TaSi5C6 (P3m1): locating a target density as a function of biaxial strain in the (11-20) plane

The biaxial strain in the (11-20) plane required for the density of TaSi5C6 (P3m1) to reach 5.13 g/cm³, within a tolerance of 0.01 g/cm³, is located by a series of PBEsol runs in VASP. Calculations were restricted to -2.4, -1.6, -0.8 and 0 %.

A value of 4.97 g/cm³ results from the initial calculation at 0 %. The current value was too low. Given that stretching a crystal usually lowers its density, a run at -1.6 % was carried out, and 5.09 g/cm³ was found. Linear estimation based on the last two runs gives a setting of about -2.13 %. The run at -2.4 %, the closest available, results in 5.15 g/cm³. No setting meets the tolerance. The neighbouring settings -2.4 % and -1.6 % give results either side of the target of 5.13 g/cm³, but neither lies close enough. The nearer is -2.4 %, with 5.15 g/cm³, and a straight line between the two results reaches 5.13 g/cm³ at about -2.13 %.